The aim was to find the strain along [0001] under uniaxial stress at which the Fermi velocity of NbN (NiAs type) reached 4.17 ×10⁵ m/s, within 0.03 ×10⁵ m/s. This was answered with PBEsol calculations in VASP. Runs were possible only at the following settings: 0, +1, +2 and +3 %.

A first run at 0 % gave 4.79 ×10⁵ m/s.
After the first run at an extreme setting gave a value that was too high, the search was limited to settings on one side. The result for +1 % was 4.58 ×10⁵ m/s.
The last two runs, joined by a straight line, met the target near +3.0 %. The next run used +3 %, as near as was available, and gave 4.16 ×10⁵ m/s.
The value lay within the tolerance, which ended the search.

The table below records every run in the order in which it was carried out.

| strain (%) | mean Fermi velocity (×10⁵ m/s) |
|---|---|
| 0 | 4.79 |
| 1 | 4.58 |
| 3 | 4.16 |